This section describes a search among 13 crystals that contain arsenic for a transverse speed of sound of 2.505 km/s (tolerance 0.070 km/s). Candidates were calculated sequentially with MACE-MPA-0 in MACE. Known values of mean atomic mass for the candidates are collected in the table below.

```
candidate,mean atomic mass (u)
Al4B2As5P (Cm),44.6
InAsO4 (Cmmm),42.3
GaIn5SbAs5 (P3m1),95.0
Ca4BiAs (I4mm),74.0
Li9SbAs2 (Immm),27.8
Nb2AsP (P-6m2),72.9
Y2Sc2AlInAs6 (P2/m),71.6
CrCoAs2 (Pmc2_1),65.2
GaIn3As2N2 (P3m1),74.0
In6SbAs5 (P3m1),98.8
Al5As4P (Imm2),46.6
Al4GaAs3P2 (I-4m2),46.4
BaLi2MgAsPO8 (P3),29.2
```

The choice of the next candidate draws on earlier results for crystals that contain arsenic, in which a higher mean atomic mass was mostly accompanied by a lower transverse speed of sound.

The first candidate is InAsO4, for which the transverse speed of sound comes out at 3.686 km/s. This is too high, so a crystal with a higher mean atomic mass was chosen next: Ca4BiAs, with a mean atomic mass of 74.0 u. It gives 2.458 km/s. Its value matches the target of 2.505 km/s within the tolerance, so this is the crystal being looked for.